### Defect formation energy across indium vacancies: searching for a target value

Out of 11 indium vacancies, the goal is one with a defect formation energy of 1.754 eV, within 0.200 eV. Candidates are calculated one after another with MACE-MPA-0 in MACE 0.3.16.

For each candidate, the outward shift of the neighbours is known from earlier work. The table lists them.

```
candidate	crystal structure	defect	mean outward shift of neighbours (Å)
In4SbP3	Amm2	In vacancy (next to 3 P and 1 Sb), cell of 31 atoms	-0.633
In5As4P	R3m	In vacancy (site 4 of 5), cell of 29 atoms	-0.269
ScZnInO4	Imma	In vacancy, cell of 27 atoms	0.150
AlInSbAs	P3m1	In vacancy, cell of 35 atoms	-0.256
La3InN	Pm-3m	In vacancy, cell of 39 atoms	0.063
AlGa3In2P6	Cm	In vacancy (site 2 of 2), cell of 23 atoms	-0.205
InN	wurtzite	In vacancy, cell of 35 atoms	0.154
In4Te3	R-3m	In vacancy (next to 3 In and 3 Te), cell of 27 atoms	0.056
InCuSe2	P-4m2	In vacancy, cell of 31 atoms	-0.188
AlInCdO4	Cm	In vacancy, −1.6% biaxial strain in the (11-20) plane, cell of 27 atoms	0.245
In3AsPN	P3m1	In vacancy (next to 1 As and 3 P), cell of 35 atoms	-0.440
```

What helps in picking candidates is that, for indium vacancies, earlier results mostly pair a larger outward shift of the neighbours with a higher defect formation energy.

First up is the In vacancy in In3AsPN, with a defect formation energy of 2.797 eV. Too high. A smaller outward shift of the neighbours should help, so the In vacancy in In4SbP3 is next, with an outward shift of the neighbours of -0.633 Å, and it gives 1.651 eV. So this crystal is the one, found after two runs.